Among 13 sheets that contain hafnium, the aim is a band gap of 0.720 eV (tolerance 0.040 eV). Candidates are calculated one by one using rev-vdW-DF2 in Quantum ESPRESSO.

Previous calculations provide the following values of mean nearest-neighbour distance for the candidates:

| candidate | form | mean nearest-neighbour distance (Å) |
|---|---|---|
| HfS2 | 4 layers | 2.569 |
| HfTiTe2Se2 | 2 layers | 2.659 |
| ZrHf2Se5S | single layer | 2.632 |
| Hf3Se5S | 2 layers | 2.619 |
| HfSeS | parallel, Se over S | 2.588 |
| ZrHfS4 | single layer | 2.551 |
| Hf3TiS8 | single layer | 2.490 |
| Hf3Te2Se2S2 | 2 layers | 2.651 |
| HfTe2 | 2 layers | 2.882 |
| HfTeSe | 2 layers | 2.741 |
| ZrHfTe2Se2 | 2 layers | 2.749 |
| ZrHf3Se8 | 2 layers | 2.679 |
| Zr2Hf3S10 | 2 layers | 2.552 |

Among sheets that contain hafnium, previous calculations indicate that those with a larger mean nearest-neighbour distance tend to have a smaller band gap. The search uses this trend.

1. For Hf3Te2Se2S2, the first candidate, the band gap comes out as 0.000 eV.
2. The result falls short of the target. We turn to Hf3TiS8, whose mean nearest-neighbour distance is smaller at 2.490 Å, and obtain 0.770 eV.
3. The value is too high. Next comes ZrHfS4, with a larger mean nearest-neighbour distance of 2.551 Å, giving 1.119 eV.
4. Contrary to the expected trend, ZrHfS4 moves the result away from the target. The mean nearest-neighbour distance is clearly not the whole story. To lower the result, the search moves to a larger mean nearest-neighbour distance with ZrHf2Se5S (2.632 Å), which gives 0.609 eV.
5. From a straight line through the latest two points, the target corresponds to a mean nearest-neighbour distance of about 2.614 Å. We calculate Hf3Se5S (2.619 Å), the closest match, and obtain 0.627 eV.
6. The value is too low. Next comes HfSeS, with a smaller mean nearest-neighbour distance of 2.588 Å, giving 0.703 eV.

With the target of 0.720 eV met, this crystal is the one sought, found after six runs.